### Picking out one of the crystals that contain tin with a given band gap

Here there are 12 crystals that contain tin, and the goal is the one whose band gap comes to 5.805 eV, within 0.100 eV. Each candidate is calculated separately with PBE0@PBE, using GPAW. The starting point is a set of structures relaxed with PBE, a different method from the one behind these results.

Here is the mean atomic mass for each candidate, known before we start:

```
candidate	structure	mean atomic mass (u)
SrSnO3	I4/mcm	50.87
Cd2SnO4	Pbam	58.22
SiSn3O8	C2	42.68
ZnSnN2	R-3m	53.03
SnSiO4	Pmn2_1	35.13
SnSiO4	C2	35.13
SrSnO2	R3m	59.58
Mg2SiSnN4	C2	31.43
Si2SnO6	C222	30.10
WSnO5	Pm	54.65
Hf2SnN4	Imma	75.96
Al2SnPbO6	R3	47.59
```

What guides the choice is a trend in earlier results for crystals that contain tin: where the mean atomic mass is higher, the band gap is mostly smaller.

1. The first candidate is SnSiO4 (Pmn2_1), with a band gap of 4.260 eV.
2. Since that is too low, Si2SnO6, with a lower mean atomic mass of 30.10 u, is next. Result: 5.755 eV.

So this is the crystal we were looking for.